The biaxial strain in the (0001) plane at which the strain normal to the plane of Mg5Hg3Se4S4 (R3m) reaches -1.563 %, within 0.300 %, is sought by calculations with PET-OMAD-S in UPET 0.3.1. Calculations are available for -3, -1.5, +1.5 and +3 % only.

The search is started at +3 %, which gives -2.664 %. The result is too low, and a crystal that is stretched in a plane usually gets thinner across it. The next setting is therefore -1.5 %, for which 1.321 % is obtained. From the last two runs, a straight line suggests about +1.8 %. The closest setting available is +1.5 %, which yields -1.371 %. This result lies within the tolerance, so no further runs are made.